Finding a crystal with a target minimum direct gap among crystals of space group Pmn2_1

Among 11 crystals of space group Pmn2_1, we search for one with a minimum direct gap of 0.35 eV, within 0.06 eV, calculating each candidate in turn with PBE in VASP 6.6.1.

The following table collects the volume per atom of each candidate, as known from earlier calculations.

```
candidate   volume per atom (Å³)
MgCdTe2                    35.41
CdPbTe2                    34.83
Cs2InAuBr6                 38.57
Cs2InAuI6                  46.61
ZrSnO4                     12.87
LiAgH2                     10.64
CdPbS2                     26.90
HfMoO5                     14.50
LiAgCl2                    24.06
HgSO4                      13.69
Al3AsP2                    21.71
```

Earlier data on crystals of space group Pmn2_1 suggest that the volume per atom and the minimum direct gap move apart: a larger volume per atom mostly comes with a smaller minimum direct gap. The choice of candidates follows this. The first candidate is LiAgH2, and its minimum direct gap comes out at 2.03 eV. To bring the value down, we try Cs2InAuBr6, with a volume per atom of 38.57 Å³, which is larger. It returns 0.57 eV. A linear estimate from the last two results points to a volume per atom near 42.78 Å³. The closest candidate left is Cs2InAuI6, at 46.61 Å³, which yields 0.33 eV. That matches the target of 0.35 eV, and the search ends after three runs.